## Finding the share of Sc replaced by Al that gives YSc4N5 (I4/m) the wanted band gap

The aim here is to find the share of Sc replaced by Al at which YSc4N5 (I4/m) has a band gap of 0.66 eV, to within 0.10 eV, using revTPSS in VASP. The structures used here come from a prior relaxation with PBEsol. The choice is restricted to the settings 0, 25, 50, 75 and 100 %, since runs are possible at these values only.

At 0 %, the starting point, the result is 0.00 eV.

Next came 25 %, which gave 0.33 eV. It was chosen because the first run, made at the outermost setting, had produced a value that was too low, leaving only the settings on one side.

A straight line through the last two runs reaches the target at about 50 %. The nearest available setting is 50 %, which gives 0.63 eV.

With the result inside the tolerance around the target of 0.66 eV, the search is complete.